Finding the thickness of a film with (001) faces that gives HfC (rock salt) a target work function

Search for HfC (rock salt): at what thickness of a film with (001) faces is the work function equal to 4.2 eV, within 0.1 eV? Each run is a PBE calculation in Quantum ESPRESSO 7.5. Runs are available only at 4.6, 7, 9.3 and 11.6 Å.

The search starts at 9.3 Å. The result is 4.0 eV. That is too low. One run does not show which way to go. A second run is made at 4.6 Å. It gives 3.1 eV.

The last step moved away from the target. A run on the other side, at 11.6 Å, gives 4.2 eV. That is close enough to 4.2 eV. Search done after three runs.